Task for GaCuSe2 (chalcopyrite): tune the uniaxial strain along z until the band gap hits 0.06 eV, within 0.01 eV. All runs use LDA in the unnamed code. The only settings we can calculate are 0, +0.75, +1.5 and +3 %.

Starting point 0 %. Result: 0.17 eV. The first run sits at an end of the available settings and comes out too high. That leaves settings on one side only. Next is +1.5 %, which gives 0.12 eV.

A straight line through the last two runs reaches the target at about +3.30 %. The nearest available setting is +3 %, and it gives 0.07 eV. That is within the tolerance. The search takes three runs in total.